We search among 9 crystals of space group Fm-3m for one with a maximum atomic spin moment of 1.7 μB within 0.2 μB, computing one candidate after the other with PBE+U in VASP 6.6.1.

For each candidate, the table gives the volume per atom known from earlier calculations.

```
candidate   volume per atom (Å³)
TaFePb2O6                  13.14
Rb2NaGdCl6                 31.96
CsK2CrF6                   20.88
Ni3AgO4                    12.86
Cs2RbGdCl6                 39.39
Ba2TaFeO6                  13.66
K2NiHgF6                   16.17
Gd6Al16Os7                 17.68
KTl2FeF6                   18.35
```

Earlier results on crystals of space group Fm-3m guide the search. In that group, crystals whose volume per atom is larger mostly have a larger maximum atomic spin moment.

First we compute Ba2TaFeO6 and find a maximum atomic spin moment of 4.3 μB. The value lies above the target, so the next candidate has a smaller volume per atom: Ni3AgO4 at 12.86 Å³, giving 1.6 μB. This meets the target 1.7 μB, so this crystal is the one we look for. The search ends after two runs.